We want the biaxial strain in the (001) plane that brings the mean nearest-neighbour distance of Al2In4Sb3P3 (Cm) to 2.550 Å, with a tolerance of 0.002 Å. To find it, we run calculations with PBEsol in the unnamed plane-wave code at several settings. Only the settings -1.5, 0, +1.5 and +3 % are open to us, so we work with these.

Run one is at 0 % and yields 2.563 Å. The current value is too high, and stretching a crystal usually moves its atoms apart. Both together point to −1.5 % as the next setting. Running it gives 2.549 Å. So −1.5 % is our answer, with 2.549 Å. We reached it in two runs.